Which of 13 crystals that contain nitrogen has a minimum direct gap of 4.3 eV, within 0.2 eV? We calculated the minimum direct gap with WC in GPAW, one candidate at a time. These calculations were performed on structures relaxed earlier with r2SCAN. The following table gives the known mean atomic mass of each candidate.

| candidate | mean atomic mass (u) |
|---|---|
| InB2PN2 (P3m1) | 32.6 |
| AlIn5N6 (R3) | 57.1 |
| GaAlN2 (C2/m) | 31.2 |
| AlB5N6 (R3) | 13.8 |
| AlGa3InN5 (Cm) | 42.1 |
| Cd4Si3GeN8 (P1) | 44.9 |
| Si3N4 (P6_3/m) | 20.0 |
| Si5GeN8 (Cc) | 23.2 |
| YAl3InN5 (Imm2) | 35.5 |
| Al3AsPN (Imm2) | 33.5 |
| YGa5N6 (P-3m1) | 43.5 |
| AlBN2 (P3m1) | 16.5 |
| ZrSi2N4 (P2_1/m) | 29.1 |

The choice of candidates was guided by earlier results for crystals that contain nitrogen, in which a higher mean atomic mass mostly goes with a smaller minimum direct gap.

We began with AlBN2, for which the minimum direct gap is 5.1 eV. To lower the result, we selected a crystal with a higher mean atomic mass: Si3N4, at 20.0 u. Its calculation yields 4.4 eV. This agrees with the target of 4.3 eV within the tolerance, so this crystal is the one sought, identified after two runs.